# Finding the biaxial strain in the (111) plane at which FeSi (P2_13) reaches a wanted volume per atom

Using GPAW with PBEsol, we search for the biaxial strain in the (111) plane at which the volume per atom of FeSi (P2_13) equals 10.98 Å³, allowing 0.03 Å³. Runs can be performed at -2, -1, 0, +1 and +2 %, but not at any intermediate setting.

A first run at -2 % gives 10.51 Å³. The result so far is too low. Since stretching a crystal usually gives it more volume, we move to -1 %, which gives 10.66 Å³.

The last two runs suggest, on a straight line, a setting of about +1.1 %. We use +1 % and get 10.97 Å³. That result meets the target of 10.98 Å³ within the tolerance, and we stop after three runs.